This section determines the biaxial strain in the (001) plane for which TaW3C2N2 (Pmm2) has a mean nearest-neighbour distance of 2.1802 Å, with a tolerance of 0.0010 Å. The calculations were done with MACE 0.3.16 at the MACE-MPA-0 level. Runs are limited to -1, 0, +1 and +2 %.

The search starts at 0 %, with a result of 2.1769 Å. So far the value is too low. It is known that stretching a crystal usually moves its atoms apart. The next setting is therefore +2 %, which gives 2.1872 Å. The linear estimate is +0.6 %. The next run is therefore at +1 %, and it gives 2.1827 Å. Settings 0 % and +1 % are adjacent among those available, and the target of 2.1802 Å lies between their results. Neither result is within the tolerance. The closest is that of +1 %, at 2.1827 Å. Linear interpolation between the two results reaches 2.1802 Å at about +0.6 %.

The table below gives the complete sequence of runs.

| strain (%) | mean nearest-neighbour distance (Å) |
|---|---|
| 0 | 2.1769 |
| 2 | 2.1872 |
| 1 | 2.1827 |